Exercise: setting the density of FeGe2 (I4/mcm) by changing the biaxial strain in the (110) plane

Here the task is to tune the biaxial strain in the (110) plane until the density of FeGe2 (I4/mcm) is 7.62 g/cm³, within 0.01 g/cm³. The runs are done with CHGNet 0.3.0 in the chgnet package. In this exercise, calculations are limited to -2, -1, 0, +1 and +2 %.

Our first run is at 0 %. The result is 7.73 g/cm³. The current value is too high. We know that stretching a crystal usually lowers its density. That points to +1 % as the next setting, and it gives 7.68 g/cm³. A straight line through the last two runs reaches the target at about +2.2 %. The nearest available setting is +2 %, which gives 7.62 g/cm³. That is close enough to the target of 7.62 g/cm³, and we stop after three runs.